# Selecting a crystal by volume per atom from crystals that contain zinc

Which of 13 crystals that contain zinc has a volume per atom of 17.3 Å³, within 0.5 Å³? The volume per atom is calculated with rev-vdW-DF2 in VASP, one candidate at a time.

Known values of the mean atomic mass for all candidates:

| candidate | structure | mean atomic mass (u) |
|---|---|---|
| ZnSn2O3 | P4mm | 58.47 |
| ZnGeCS | Pmm2 | 45.52 |
| ZnCd2SnO5 | P3m1 | 54.32 |
| ZnSiGe2O5 | P3m1 | 35.41 |
| Zn2GeSn3O6 | P4mm | 54.63 |
| ZnSnPbS3 | P3m1 | 81.24 |
| ZnCdSe2 | P4mm | 83.93 |
| ZnHgSe2 | P-3m1 | 105.98 |
| Zn4SeS3 | Imm2 | 54.58 |
| ZnS | zinc blende | 48.72 |
| ZnWPb2O5 | P3m1 | 82.62 |
| ZnPb4Se4S | I4mm | 124.21 |
| ZnPS3 | C2/m | 38.51 |

The search is guided by a trend seen in earlier results for crystals that contain zinc: where the mean atomic mass is higher, the volume per atom is mostly larger as well.

The search starts with ZnCdSe2, which gives 25.5 Å³. The result is too high. A crystal with a lower mean atomic mass follows, ZnSiGe2O5 at 35.41 u, and gives 13.0 Å³. Drawing a straight line through the last two results gives a mean atomic mass of about 52.10 u. ZnCd2SnO5, with 54.32 u, lies nearest and yields 13.0 Å³. This is too low, so the next candidate has a higher mean atomic mass: ZnSnPbS3, at 81.24 u. It gives 22.9 Å³. A straight line through the last two results puts the target at a mean atomic mass of about 66.01 u. Of the crystals left, ZnSn2O3 comes nearest (58.47 u) and gives 17.5 Å³. This crystal meets the target of 17.3 Å³ within the tolerance and is the one that was looked for.